# On the biaxial strain in the (001) plane needed for a given mean nearest-neighbour distance in NaAs3H2O9 (P-1)

The question here is the biaxial strain in the (001) plane at which NaAs3H2O9 (P-1) attains a mean nearest-neighbour distance of 1.5649 Å, within 0.0005 Å, and it is answered by calculations with PBEsol in VASP. Runs could be performed at -1, -0.5, 0, +0.5 and +1 % and at no other settings.

Starting at 0 %, the value obtained is 1.5627 Å.
The value so far was too low. Since stretching a crystal usually moves its atoms apart, the next run moved to +0.5 %, which gave 1.5650 Å.
The result falls within the tolerance, which concluded the search.
An interpolation between the runs puts exactly 1.5649 Å at about +0.478 %.